**Finding the biaxial strain in the (001) plane that gives HfN (rock salt) the wanted in-plane stress**

The question is simple to state: what biaxial strain in the (001) plane gives HfN (rock salt) an in-plane stress of 13.75 GPa, to within 2.00 GPa? Calculations with LDA in SIESTA provide the answer. For this question, I am limited to -3, -1.5, +1.5 and +3 %.

The first run, at +3 %, gives 18.55 GPa.

My result is too high at this point. Since more stretching needs more tensile stress, the next setting should be +1.5 %. It gives 10.44 GPa.

Between the neighbouring settings +1.5 % and +3 % the result passes 13.75 GPa, but neither of them comes within the tolerance. Of the two, +1.5 % is closer, giving 10.44 GPa. If I draw a straight line between them, it meets the target at roughly +2.1 %.